The share of Ti replaced by Nb needed for a given shear modulus of TiH2 (fluorite)

Here I looked for the share of Ti replaced by Nb that gives TiH2 (fluorite) a shear modulus of 76.1 GPa, allowing a deviation of 3.0 GPa. All runs used PBEsol in Quantum ESPRESSO 7.5. One thing to be aware of is that the setting cannot be varied freely. Runs are possible at 25, 50, 75 and 100 % and at no other values.

A first run at 25 % gives 9.3 GPa. Starting at an extreme setting has a useful consequence here: the value was too low, so every remaining candidate lies on the same side. The next run used 75 % and returned 75.2 GPa. This result is within the tolerance, which ends the search.